## Finding the share of Al replaced by Sc that gives AlRu (CsCl type) the wanted lattice parameter a

Our goal here: a lattice parameter a of 3.0202 Å for AlRu (CsCl type), within 0.0010 Å, by choosing the right share of Al replaced by Sc. All runs are done with PET-OMat-S in UPET. The available settings are 0, 3.7, 6.25 and 12.5 %. Nothing in between can be computed.

Starting at 0 %, we obtain 3.0050 Å.
The first run, at the outermost setting, gave a value that is too low. With that, the search can only move in one direction. Next comes 6.25 %, with a result of 3.0201 Å.
That falls within the tolerance, so the search is finished.